Runs with PBE+D3(BJ) in the unnamed code are to find the pressure at which the mean nearest-neighbour distance of Al2Ga2Se3S (P3m1) is 2.3979 Å, within 0.0030 Å. The settings are limited to 0, 1.5, 3 and 6 GPa.

The first setting, 0 GPa, gives 2.4248 Å. Because pressure usually brings the atoms closer together and the current value is too high, 3 GPa is tried next. It gives 2.3970 Å. That meets the target of 2.3979 Å within tolerance after two runs. Search complete.